# The effective hole mass of Pb2CBr2O3 (P4/mbm) as a function of pressure, and where it meets the target

To see at which pressure Pb2CBr2O3 (P4/mbm) attains an effective hole mass of 0.79 mₑ, within 0.01 mₑ, we run a sequence of calculations with WC in GPAW. The geometry of each crystal comes from an earlier relaxation with r2SCAN. It is worth stating the constraint explicitly: the only settings available for runs are 0, 2.5, 5 and 7.5 GPa.

Starting at 0 GPa, we find 0.90 mₑ. With the first run at one end of the range and its value too high, there is only one direction left to search. 5 GPa comes next and yields 0.71 mₑ. From a linear estimate based on the last two runs, the target should lie near 2.9 GPa. The run at 2.5 GPa, as close as the settings allow, gives 0.79 mₑ. This result is within the tolerance, so the search is finished.